We are given 14 crystals that contain thulium and need one with a formation energy of −2.539 eV/atom, to within 0.100 eV/atom. Candidates are calculated one by one using PBE+U in VASP 6.6.1.

The table gives the known mean atomic mass of the candidates.

```
candidate             mean atomic mass (u)
Cs3TmFe2O6 (Pnnm)                     64.6
TmVO3 (Pnma)                          53.6
Ca2TmMn4O8 (Amm2)                     39.8
Eu2TmFe6Sn5 (Immm)                   100.1
Eu2TmReC7 (Cmcm)                      67.6
GdTm3Co14B6 (P6/mmm)                  64.7
La2Tm2NiO7 (C2/m)                     65.5
Li4Eu3TmSn4 (P6_3mc)                  94.0
LiTm4MnO8 (Cmmm)                      61.8
EuTmNiAs2 (P6_3mc)                   105.9
EuTmCo12As7 (P-6)                     73.9
BaTmFe4O7 (P1)                        49.4
LiTmMnO4 (P4/nmm)                     42.1
GdTmFe8B2 (P6/mmm)                    66.2
```

To guide the choice, we use a trend from earlier results for crystals that contain thulium: those with a higher mean atomic mass mostly have a higher formation energy. To start, we take Li4Eu3TmSn4, which gives −0.537 eV/atom. Too high, then. Next is GdTm3Co14B6, whose mean atomic mass of 64.7 u is lower, and it yields −0.420 eV/atom. The value for GdTm3Co14B6 went the wrong way, which shows that mean atomic mass alone does not decide the outcome. We go on. To bring the value down, Ca2TmMn4O8 is calculated (mean atomic mass 39.8 u, lower): −2.481 eV/atom. Here we have found the crystal in question, and no further run is needed.